Crystals of space group P-6m2: identification of a crystal with a specified degree of spin polarisation near the Fermi level

Which of 14 crystals of space group P-6m2 has a degree of spin polarisation near the Fermi level of 69 %, within 3 %? The degree of spin polarisation near the Fermi level is calculated with LDA in SIESTA 5.4.2, one candidate at a time. Prior to these calculations, all structures had been relaxed with PBE. Already available for all candidates is the mean atomic mass:

| candidate | mean atomic mass (u) |
|---|---|
| MgCo4Ge | 55.4 |
| Al5Co3Ir2 | 69.6 |
| Co2PdRuGe2 | 78.4 |
| Co2PdPtGe2 | 94.1 |
| Y2MnCrO6 | 38.1 |
| Sc2Mn2N3Cl3 | 34.8 |
| BaSrV2O6 | 42.3 |
| AlCo4Si | 48.5 |
| Mn2In2N3Cl3 | 48.8 |
| Co2PdIrGe2 | 93.6 |
| Co5Pd | 66.8 |
| Al5Co3Ni2 | 42.9 |
| Al5Co3Rh2 | 51.8 |
| Co4WMo3 | 88.4 |

The selection was guided by earlier results for crystals of space group P-6m2, according to which those with a higher mean atomic mass mostly have a lower degree of spin polarisation near the Fermi level.

Al5Co3Ni2 is calculated first: 59 %.

This is too low, so a crystal with a lower mean atomic mass is taken next: Sc2Mn2N3Cl3, with 34.8 u. It gives 71 %.

This matches the target within the tolerance, and the search ends with this crystal.